Using PET-OMat-S+D3(BJ) in UPET 0.3.1, we look for the pressure at which the volume per atom of Zn4Te2SeS (Amm2) equals 23.042 Å³ to within 0.100 Å³. The choice is limited to 0, 2, 4 and 6 GPa. Runs at other settings are not possible.

At 6 GPa, the first calculation gives 22.458 Å³. The result so far is too low, and pressure lowers the volume per atom. On that basis the search continues with 2 GPa, which returns 23.706 Å³. Following a straight line through the last two runs leads to roughly 4.1 GPa. The closest available setting, 4 GPa, yields 23.040 Å³. Since this is within the tolerance, we stop here.